Of 12 crystals of space group R3m, I want the one whose minimum direct gap is 1.17 eV, within 0.08 eV. Calculations with PBE+D3(BJ) in Quantum ESPRESSO 7.5 are done for one candidate at a time.

The volume per atom of each candidate is known from earlier calculations and is listed below.

```
candidate,volume per atom (Å³)
Al4SbAs3,24.27
NaAsNF,12.96
CuI,26.52
InTe,34.99
GeSnP2,26.24
RbClO3,17.92
KS3Cl,28.09
Al4TeSeS2,24.25
Mg2SbI,34.91
AlInSbP,27.15
HgPbTeSe,37.99
InBi2SbSe6,26.84
```

For crystals of space group R3m, earlier results suggest that a larger volume per atom mostly goes with a smaller minimum direct gap, and the choice of candidates follows this.

GeSnP2 is calculated first and gives 0.91 eV. The value falls short, so I move to Al4SbAs3, where the volume per atom is smaller (24.27 Å³). It gives 0.78 eV. The result for Al4SbAs3 goes against the guide, so volume per atom cannot be the only factor. The search continues from here. Since the value is too low, a smaller volume per atom is needed. Al4TeSeS2 has 24.25 Å³ and gives 1.13 eV. That matches the target of 1.17 eV, and the search stops after three runs.